## Finding the pressure that gives MgZnO2 (P-6m2) the wanted mean nearest-neighbour distance

We look for the pressure that gives MgZnO2 (P-6m2) a mean nearest-neighbour distance of 1.9744 Å, within 0.0009 Å, using LDA calculations in CP2K. Runs can only be set up at the following settings: 0, 1.5, 3 and 4.5 GPa.

Starting at 0 GPa, the result is 1.9920 Å. So far the result is too high, and it is known that pressure usually brings the atoms closer together. The search therefore continues with 1.5 GPa and obtains 1.9858 Å.

Next, a linear estimate from the last two runs gives about 4.3 GPa, so the run is made at 4.5 GPa. It gives 1.9740 Å. That is close enough to 1.9744 Å to lie within the tolerance, so the search stops after three runs.